# Identifying, among crystals of space group Cm that contain nitrogen, a crystal with a specified formation energy

The aim here is to identify, among 14 crystals of space group Cm that contain nitrogen, a crystal whose formation energy equals -0.18 eV/atom within 0.04 eV/atom. Candidates are calculated one after another with PBE in VASP.

The table below lists the volume per atom of each candidate, taken from earlier calculations.

\begin{tabular}{lr}
\hline
candidate & volume per atom (Å³) \\
\hline
Hf3NbC2N2 & 11.8 \\
YAl2N3 & 12.8 \\
TiSiSN2 & 14.7 \\
Ga5AsP3N & 19.3 \\
ZrTaNbN3 & 11.2 \\
YGa2InN4 & 12.3 \\
Zr3Ti3WN7 & 10.8 \\
AlB5P2N4 & 10.8 \\
TiCrCN & 9.3 \\
Ta5VN3 & 13.0 \\
Ga2Sb2AsN3 & 20.1 \\
Al3Ga3AsN5 & 12.8 \\
AlGa3As2N2 & 17.1 \\
LuScIn2N4 & 12.9 \\
\hline
\end{tabular}

For crystals of space group Cm that contain nitrogen, earlier results suggest that a larger volume per atom usually accompanies a higher formation energy, and the candidates are chosen with this in mind. The first calculation, for Ta5VN3, gives a formation energy of -0.91 eV/atom. Being too low, this value points to a crystal with a larger volume per atom. AlGa3As2N2, with 17.1 Å³, is calculated next and gives -0.19 eV/atom. With this value, the crystal meets the target of -0.18 eV/atom and the search is complete after two runs.